For GaSe (R3m), the biaxial strain in the (0001) plane is varied until the band gap comes to 1.22 eV within 0.05 eV. Runs use GPAW 26.7.0 with PBE+D3. Only the settings -2, -1, 0, +1 and +2 % are available for runs.

A first run at +2 % yields 0.28 eV. The first run was made at an end of the range, and its value falls short of the target. This leaves settings on one side only, and +1 %, run next, gives 0.49 eV. The last two runs give a linear estimate of about −2.5 %, so the next run is at −2 %, the nearest available setting. It gives 1.21 eV. This meets the target 1.22 eV within the tolerance. The search ends here, after three runs.